Search over strain along [0001] under uniaxial stress for Pt2Si (P-62m): the mean nearest-neighbour distance should come to 2.4075 Å within 0.0010 Å. Calculations: PET-OMat-S, UPET. The available settings are 0, +1.2, +2.4 and +3.6 %, and no runs can be made at other values.

First run at 0 %: 2.4294 Å. First run at an extreme setting: the value is too high. All remaining settings lie on one side of it. Next is +2.4 %, with a result of 2.4147 Å.

On a straight line through the last two runs, the target falls at about +3.6 %. The run at +3.6 %, closest to that, gives 2.4073 Å. That lies close enough to the target of 2.4075 Å, and the search stops here after three runs.